Biaxial strain in the (010) plane required for a target volume per atom in ZrCo5RuGe6 (Cmm2)

ZrCo5RuGe6 (Cmm2): the biaxial strain in the (010) plane is sought at which the volume per atom equals 13.680 Å³ within 0.050 Å³. Runs use PBEsol in VASP 6.6.1. The available settings are limited to -3, -1.5, 0, +1.5 and +3 %.

First run, at 0 %: 13.187 Å³.

The value is too low. Since stretching a crystal usually gives it more volume, the next setting is +1.5 %, which gives 13.435 Å³.

From a straight line through the two latest results, the target is expected near +3.0 %. At +3 %, the nearest setting available, the result is 13.676 Å³.

The result lies within tolerance. Total: three runs.